I am looking for the pressure at which the minimum direct gap of GaBPN (P3m1) comes to 1.70 eV (within 0.02 eV), using G0W0@PBE in ABINIT 10.8.3. The starting point was a set of structures relaxed earlier with PBE. I have set up calculations at 0, 5, 10 and 15 GPa only. Settings between these values are not possible.

At 0 GPa I get 1.33 eV. First run: extreme setting, value too low. Remaining settings lie on one side. Run at 5 GPa gives 1.48 eV. From a straight line through the two most recent points, the target should be near 12.3 GPa. Running at 10 GPa, the closest available setting, gives 1.59 eV. A straight line through the last two runs reaches the target at about 15.0 GPa. The nearest available setting is 15 GPa, which gives 1.69 eV. Since this is within the tolerance, no further runs were needed.